## Screening films with (001) faces by their surface energy

The task is to pick, from 10 films with (001) faces, one with a surface energy of 3.6 J/m², allowing 0.1 J/m² either way. The surface energy of each candidate is calculated with PBE in Quantum ESPRESSO 7.5, one at a time. We begin with what earlier calculations tell us: the mean nearest-neighbour distance of every candidate, shown in the table below.

```
candidate       crystal structure    film  mean nearest-neighbour distance (Å)
Ni3Pt(001)                   C2/c   7.3 Å                               2.4823
TaNO(001)                  P2_1/c  10.3 Å                               1.9698
YS(001)                 rock salt  13.8 Å                               2.7148
V2B3(001)                    Cmcm   7.5 Å                               1.9245
In(001)                    I4/mmm   9.1 Å                               3.3747
PbS(001)                rock salt  12.0 Å                               2.7567
Ti2FeS4(001)                 C2/m   5.3 Å                               2.3852
NaBiO2(001)                  C2/c   4.8 Å                               2.1484
Ni3Au2Sn2(001)               C2/m  10.0 Å                               2.5591
K3BrCl2(001)                 Immm  20.7 Å                               3.1720
```

For films with (001) faces, earlier results show that the mean nearest-neighbour distance and the surface energy mostly move in opposite directions, so that a larger mean nearest-neighbour distance goes with a lower surface energy. We used this trend to pick the next candidate.

The first candidate is PbS(001), and its surface energy comes out as 0.2 J/m². Since we are below the target, we look for a smaller mean nearest-neighbour distance. For V2B3(001) it is 1.9245 Å, and the result is 3.6 J/m². This crystal is therefore the one we set out to find, with 3.6 J/m² as the target, and no further candidates needed checking.